Using UPET 0.3.1 with PET-OMAD-S, we search for the share of Si replaced by As at which PdRuSi4 (R-3m) has a lattice parameter a of 4.032 Å, to within 0.001 Å. Runs can be done at 0, 3.57, 6.25 and 25 %, but not at any setting in between or beyond.

A first calculation at 0 % yields 4.010 Å. The first run used the setting at one end of the range, and its value came out too low. That leaves only settings on one side, so the next run uses 6.25 %. It gives 4.032 Å. That is close enough to the target of 4.032 Å, so the search ends after two runs.